**Finding the share of F replaced by Cl that gives NaF (rock salt) a target shear modulus**

At which share of F replaced by Cl does the shear modulus of NaF (rock salt) reach 16.0 GPa, within 0.7 GPa? We answer this with PBE calculations in VASP. Calculations can be done at 0, 25, 50, 75 and 100 % only.

The first run, at 100 %, gives 14.3 GPa. The search started at an end of the range. That result is too low. The remaining settings all lie on one side. We run 50 % next and obtain 18.3 GPa. From a straight line through the last two points, the target lies at about 79 %. The run at 75 % gives 16.0 GPa. This value is within the tolerance of the target. The search took three runs in total.